At what thickness of a film with (10-10) faces does CoGe2 (CdI2 type) get a work function of 4.35 eV, within 0.01 eV? Calculations with PBE in SIESTA 5.4.2 answer that. The available runs are at 5.3, 7.9, 10.5 and 13.1 Å, and computing at any other setting was not possible.

I began at 13.1 Å and got 4.19 eV.

With the first run at the end of the range already too low, the search could only move one way. Running 7.9 Å gave 4.35 eV.

That matches 4.35 eV within tolerance, so the search is done.